Matching a target minimum direct gap among crystals that contain fluorine

The aim was to find which of 14 crystals that contain fluorine had a minimum direct gap of 3.9 eV, within 0.2 eV. The minimum direct gap was calculated with r2SCAN in GPAW, one candidate at a time. The geometries used here came from an earlier relaxation with PBE.

The table below gave the known mean atomic mass of each candidate.

| candidate | structure | mean atomic mass (u) |
|---|---|---|
| Na2YTe2F | Cmmm | 68.18 |
| Cs2NaInF6 | Fm-3m | 51.76 |
| YScF6 | P-3m1 | 30.98 |
| CdSnF6 | R-3 | 43.14 |
| MgZnF4 | Cmmm | 27.61 |
| NaF | rock salt | 20.99 |
| CsTlBrF | P4mm | 109.05 |
| Sr3CdF8 | Pm-3m | 43.94 |
| Cs2CdHgF6 | Fm-3m | 69.28 |
| Ba2Zr2N3F3 | P-4m2 | 55.61 |
| NaH6SeO6F | R3 | 14.87 |
| Zn3CdF8 | Pm-3m | 38.38 |
| LiTlF4 | R-3m | 47.89 |
| SrAgSeF | P4/nmm | 73.36 |

Since earlier results for crystals that contain fluorine had mostly paired a higher mean atomic mass with a smaller minimum direct gap, this relation was used to pick the next candidate.

First, Na2YTe2F was calculated, giving 1.7 eV.

A result that low called for a lower mean atomic mass. The next candidate, Zn3CdF8, with a mean atomic mass of 38.38 u, gave 3.9 eV.

This crystal met the tolerance, and the search stopped after two runs.